**A crystal with a chosen estimated Vickers hardness among crystals that contain indium**

The task is to find which of 13 crystals that contain indium has an estimated Vickers hardness of 6.54 GPa, to within 0.10 GPa. We work through the candidates one by one. The calculations use PET-OMat-S in UPET 0.3.1.

Earlier calculations give the volume per atom for each candidate. They are listed in the table below.

| candidate | structure | volume per atom (Å³) |
|---|---|---|
| In7AsP6 | R3m | 26.89 |
| InAs | zinc blende | 29.68 |
| In6PN5 | Cm | 17.56 |
| Al3GaIn2P6 | P3m1 | 22.63 |
| InP | zinc blende | 26.46 |
| GaInSb2 | R3m | 33.32 |
| Ga2InAs2P | Imm2 | 24.60 |
| In5Sb3As2 | R3m | 33.73 |
| AlGaInAs3 | Imm2 | 25.54 |
| Al5Ga3In2Sb10 | Pm | 31.39 |
| GaIn3As4 | Amm2 | 28.19 |
| Al2GaIn2N5 | R3m | 12.95 |
| In3P2N | P3m1 | 22.82 |

I used a trend from earlier results for crystals that contain indium. In these, a larger volume per atom mostly comes with a lower estimated Vickers hardness.

1. First we calculate GaInSb2. It gives 3.10 GPa.
2. That value is too low. We move to a smaller volume per atom and take AlGaInAs3, whose volume per atom is 25.54 Å³. The result is 4.92 GPa.
3. We draw a straight line through the last two results. It meets the target at a volume per atom of about 18.61 Å³. The nearest remaining crystal is In6PN5 (17.56 Å³). Its result is 6.59 GPa.

This result is within the tolerance, so the search is over. This is the crystal we wanted.